### Control of the biaxial strain in the (010) plane to set the band gap of MgAl2O4 (Imma)

The target is a band gap of 4.351 eV ± 0.020 eV for MgAl2O4 (Imma). The biaxial strain in the (010) plane is varied and each setting is evaluated with PBE in CP2K. Calculations are available only at the following settings: -1.2, 0, +1.2 and +2.4 %.

An initial run at 0 % gives 4.502 eV. The value exceeds the target, and the direction of change is not yet known. A run at -1.2 % gives 4.634 eV. From a straight line through the last two runs, the target lies at about +1.4 %. The run at +1.2 %, the closest available setting, gives 4.354 eV. With this result inside the tolerance, the search concludes after three runs.

All runs described above are listed below in the order performed.

\begin{tabular}{lr}
\hline
strain (\%) & band gap (eV) \\
\hline
0 & 4.502 \\
-1.2 & 4.634 \\
1.2 & 4.354 \\
\hline
\end{tabular}